**Screening crystals that contain oxygen by band gap**

The search asks which of 11 crystals that contain oxygen has a band gap of 1.21 eV, within 0.20 eV. The band gap is calculated with PBE+D3 in GPAW, one candidate at a time. Each candidate's mean atomic mass was already known, and these values are collected below.

```
candidate          mean atomic mass (u)
MgO (zinc blende)                    20
Li2ZnSi2O6 (P2)                      21
Mg3ZnO4 (Pm-3m)                      25
SiO2 (rutile)                        20
Li3Al2GaO6 (C2/m)                    20
CdO (wurtzite)                       64
CsAuO (Cmcm)                        115
Au2SeO2 (I4/mmm)                    101
LiGaO2 (P4/mmm)                      27
Cs2HgO2 (I4/mmm)                    100
GeO2 (rutile)                        35
```

Earlier results for crystals that contain oxygen show that those with a higher mean atomic mass mostly have a smaller band gap, and this guided the choice of candidates.

The search starts with Li3Al2GaO6, whose band gap comes out at 2.40 eV. To bring the value down, the search turns to GeO2, which has a higher mean atomic mass of 35 u. Its result is 1.26 eV. This crystal is the one that was looked for, and the search stopped here.